At what biaxial strain in the (0001) plane is the volume per atom of MgAg (R-3m) equal to 17.388 Å³, within 0.050 Å³? We settle this with LDA calculations in VASP. Keep in mind that the runs are limited to -4.5, -3, -1.5 and 0 %.

We start at -4.5 % and get 16.322 Å³. We are too low at the moment. Recall that stretching a crystal usually gives it more volume. Following that, we try -3 % next, which gives 16.658 Å³. The last two runs, joined by a straight line, point to roughly +0.3 %. We take 0 %, the nearest option, which gives 17.378 Å³. This lands close enough to 17.388 Å³, and we stop.